Using PET-OMAD-S in UPET, we calculate the density of Li (bcc) at several settings of the share of Li replaced by Mg, looking for the one that gives 1.314 g/cm³ within 0.060 g/cm³. Runs are available at 0, 25, 50, 75 and 100 % and at no other settings.

To begin, we try 100 %. The result is 1.801 g/cm³. The value from the first run, made at the end of the range, is too high. The remaining settings all lie on one side, so 50 % comes next. It yields 1.310 g/cm³. That is within the tolerance, and no further runs are needed.